Search for the share of Te replaced by Se that brings the longitudinal speed of sound of CaY2Te4 (P2/m) to 3.94 km/s, within 0.02 km/s, using PET-OMat-S calculations in UPET. Possible settings for the runs: 25, 50, 75 and 100 % only.

Run 1, at 100 %, gives 4.13 km/s.

An end setting was used first and its value is too high. Only one side is left to search, and 75 % comes next, with 3.95 km/s.

That meets the target of 3.94 km/s within tolerance. No further runs needed.